**Biaxial strain in the (100) plane required for a target strain normal to the plane in ZrNbSiGe (Pmmm)**

For ZrNbSiGe (Pmmm), the biaxial strain in the (100) plane that gives a strain normal to the plane of 0.436 % within 0.080 % is determined with r2SCAN, using VASP 6.6.1. The available settings are limited to -1, -0.5, +0.5 and +1 %.

At +0.5 %, a value of -0.403 % is obtained in the first run. Because a crystal that is stretched in a plane usually gets thinner across it, and the value so far is too low, the search was moved to -0.5 %. A value of 0.430 % was found. This is within the tolerance, and the search ends after two runs.